At which biaxial strain in the (001) plane does the minimum direct gap of Al2GaInO6 (Cm) reach 1.914 eV, within 0.007 eV? Calculations with PBE in VASP should answer this. The choice is limited to -0.5, 0, +0.5 and +1 %. Settings in between can't be run.

We start at 0 % and get 2.007 eV.

That is too high. One run alone does not tell which way to go, so the next is at +1 %. It gives 1.911 eV.

This meets the target, and we stop.

If exactly 1.914 eV is wanted, interpolation between runs points to about +0.969 %.